Which biaxial strain in the (100) plane gives the target volume per atom for BaZnSO (Cmcm)

The target was a volume per atom of 18.980 Å³ for BaZnSO (Cmcm), with a tolerance of 0.050 Å³, and the setting to find was the biaxial strain in the (100) plane. All runs used PBEsol in Quantum ESPRESSO 7.5. Only the settings 0, +1.2, +2.4 and +3.6 % were available for runs, so I could not check anything in between.

Starting at +2.4 %, I got 19.630 Å³. Since stretching a crystal usually gives it more volume and the current value was too high, the next run went to +1.2 %. That run gave 19.297 Å³.

From a linear estimate based on the last two runs, the target lay at about +0.1 %. I used 0 %, the nearest setting available, and got 18.974 Å³. With that run inside the tolerance, the search was complete after three runs.